Which of 12 crystals that contain sulfur has an effective hole mass of 0.48 mₑ, within 0.04 mₑ? The effective hole mass is calculated with optB88-vdW in CP2K, one candidate at a time. The crystal structures were relaxed beforehand with PBEsol. The table lists the band gap for each candidate, taken from earlier calculations.

| candidate | structure | band gap (eV) |
|---|---|---|
| MgCd3Se3S | R3m | 0.87 |
| Mg2Zn3Se2S3 | R3m | 1.85 |
| Na8Se3S | Pm-3m | 2.16 |
| Zn5SeS4 | R3m | 1.58 |
| Hf4SeS7 | R3m | 0.49 |
| Mg3Cd5SeS7 | P3m1 | 1.17 |
| TiAg4S4 | I-42m | 1.32 |
| BiSbS3 | C2 | 0.78 |
| Li4TiS4 | I-42m | 2.40 |
| MgAg2SiS4 | P1 | 1.25 |
| ZnCd4Se3S2 | Imm2 | 0.77 |
| Li6HS2Br | C2 | 3.43 |

For crystals that contain sulfur, earlier results show band gap and effective hole mass mostly rising together. A larger band gap therefore points to a larger effective hole mass.

1. The search starts with Li4TiS4, which gives 1.80 mₑ.
2. Above the target. Next is Hf4SeS7, whose band gap is smaller at 0.49 eV, giving 0.48 mₑ.

This crystal fits the target, and no further candidates are needed.